Search over share of B replaced by Al for a chosen lattice parameter a of BN (zinc blende)

At which share of B replaced by Al does the lattice parameter a of BN (zinc blende) reach 3.71 Å, within 0.04 Å? I answer this with PBE calculations in VASP. The available settings are 0, 25, 75 and 100 %. I cannot run the calculation at any other value.

At 75 %, the first calculation yields 4.22 Å. Since the result is too high and one point does not show the direction, I add a run at 0 %. It yields 3.62 Å. The target lies between the results at 0 % and 75 %, so I run at 25 %, which lies between them. It gives 3.84 Å. No setting meets the target. Settings 0 % and 25 % are neighbours, and 3.71 Å falls between their results, yet both miss by more than the tolerance. I report 0 % as the closest, at 3.62 Å, and note that linear interpolation puts the target near 10 %.